# Finding the strain along [001] under uniaxial stress that gives SnO2 (I4_1/amd) the wanted band gap

We want to find the strain along [001] under uniaxial stress at which SnO2 (I4_1/amd) has a band gap of 1.577 eV, within 0.006 eV. The runs are done with LDA in VASP 6.6.1. Keep in mind that calculations are available only at 0, +1, +2 and +3 %, so the answer has to be one of these settings.

The calculation at 0 % comes out at 1.697 eV.
Result of the first run, at an extreme setting: too high. Settings on one side are therefore excluded, and +1 % is run next. It gives 1.663 eV.
From the last two runs, a linear estimate gives roughly +3.5 %. The closest available choice is +3 %, where we find 1.579 eV.
The result lies within the tolerance, and we are done.

For reference, here are all the runs in the order they were carried out.

\begin{tabular}{lr}
\hline
strain (\%) & band gap (eV) \\
\hline
0 & 1.697 \\
1 & 1.663 \\
3 & 1.579 \\
\hline
\end{tabular}